Our question concerns Cs2CdCl4 (I4/mmm): what thickness of a film with (100) faces brings its electron affinity to 2.811 eV, give or take 0.008 eV? To find out, we run PBE calculations in GPAW. For this task, the runs have been set up at 5.4, 8.1, 10.8 and 13.4 Å and at no other settings.

We begin with a run at 5.4 Å, which gives 2.590 eV. Run one took an extreme setting and fell short. Settings on one side are all that is left. Trying 10.8 Å gives 2.828 eV. One of the runs at 5.4 Å and 10.8 Å is above the target and the other below, so we choose 8.1 Å between them. The result is 2.807 eV. That is close enough to the target of 2.811 eV, and the search stops after three runs.